The aim is to find the share of Ti replaced by Ge that brings the mean nearest-neighbour distance of TiO2 (P6_222) to 1.821 Å within 0.004 Å, using PBE calculations performed in VASP 6.6.1. The available runs are restricted to the settings 0, 33.3, 66.7 and 100 %.

At 100 %, the first run yields 1.750 Å. Because the initial run was made at the extreme setting and its value was too low, the search could continue in one direction only. At 33.3 % the value is 1.784 Å. Moving further in the same direction, to 0 %, gives 1.822 Å, since the previous step was insufficient. The value is within the tolerance of the target, so the search stops here, after three runs in total.